To find a crystal with an ionisation energy of 5.701 eV, within 0.100 eV, among 15 films with (11-20) faces, the candidates are calculated successively with PBE in VASP. The table below lists the band gap of each candidate, taken from earlier calculations.

| candidate | crystal structure | film | band gap (eV) |
|---|---|---|---|
| Mg2Zn2HgTe5(11-20) | R3m | 9.0 Å | 1.552 |
| SnPb4Se5(11-20) | R-3m | 4.4 Å | 1.382 |
| La3LuO6(11-20) | P3m1 | 5.8 Å | 2.458 |
| K2Ge2CS(11-20) | P3m1 | 7.0 Å | 0.394 |
| BP(11-20) | wurtzite | 8.0 Å | 1.098 |
| SnC(11-20) | P3m1 | 3.6 Å | 0.314 |
| GaP(11-20) | wurtzite | 5.8 Å | 1.152 |
| SiGe3(11-20) | P3m1 | 12.0 Å, H-capped | 0.890 |
| SiGe3Sn2(11-20) | P3m1 | 4.2 Å, H-capped | 1.625 |
| Al5SbAs3P(11-20) | R3m | 8.2 Å | 0.952 |
| LuYSe2F2(11-20) | R-3m | 4.0 Å | 2.693 |
| Li3P(11-20) | P6_3/mmc | 4.2 Å | 0.831 |
| Ga2BiSb(11-20) | R3m | 8.9 Å | 0.277 |
| AlGaAg2O4(11-20) | P-3m1 | 7.4 Å | 1.012 |
| CaZn2As2(11-20) | P-3m1 | 6.3 Å | 0.599 |

For films with (11-20) faces, earlier results suggest that a larger band gap usually accompanies a higher ionisation energy, and the candidates are chosen with this in mind. The search begins with AlGaAg2O4(11-20), whose ionisation energy is calculated to be 5.334 eV. Being too low, this value points to a crystal with a larger band gap. GaP(11-20), with 1.152 eV, is calculated next and gives 5.667 eV. Accordingly, this is the crystal that was looked for, and no further candidates need be examined.